The target is a band gap of 0.53 eV for ZrHf2Se6 (single layer), with a tolerance of 0.04 eV. The setting varied is biaxial strain in its plane. Each run is a PBE calculation in GPAW 26.7.0. All calculations start from structures that had been relaxed with PBEsol. The settings that can be computed are -3, 0, +1.5 and +3 %.

The first calculation is done at 0 %. It gives 0.34 eV. The value lies below the target. A second point is needed. At +3 %, the result is 0.71 eV. By a straight line through the last two results, the target lies at about +1.5 %. +1.5 % is the nearest setting that can be used. It gives 0.54 eV. That is within the allowed distance from 0.53 eV. The search is complete.

The complete set of runs is tabulated here in sequence.

```
strain (%)  band gap (eV)
0                    0.34
3                    0.71
1.5                  0.54
```